## Exercise: finding a wanted maximum zone-centre phonon frequency without LO shift among crystals of space group R3m

We are given 13 crystals of space group R3m. We look for one whose maximum zone-centre phonon frequency without LO shift equals 841.2 cm⁻¹ to within 20.0 cm⁻¹. Each candidate is calculated separately with r2SCAN in VASP. Before starting, we collect the bulk modulus of each candidate. These results come from earlier calculations and appear in the table below.

```
candidate	bulk modulus (GPa)
InBP2	89.2
Hg2TeSe	44.0
MgGeN2	147.5
InCdPS	64.8
GaAlP2	89.8
In2AsP	63.1
GaInAs2	62.4
Si6SnPb	73.6
MgS	61.0
K4CdAsP	17.1
MgSnN2	128.7
InCdAsTe	47.6
GaInP2	75.6
```

Earlier results give us a guide for crystals of space group R3m. The bulk modulus and the maximum zone-centre phonon frequency without LO shift mostly rise together in them. So a higher bulk modulus points to a higher maximum zone-centre phonon frequency without LO shift.

The search begins with InCdAsTe, which gives 201.6 cm⁻¹. This is too low. So we choose a crystal with a higher bulk modulus: MgGeN2, with 147.5 GPa. It gives 836.6 cm⁻¹. The result agrees with the target 841.2 cm⁻¹ within the tolerance. The search ends with this crystal after two runs.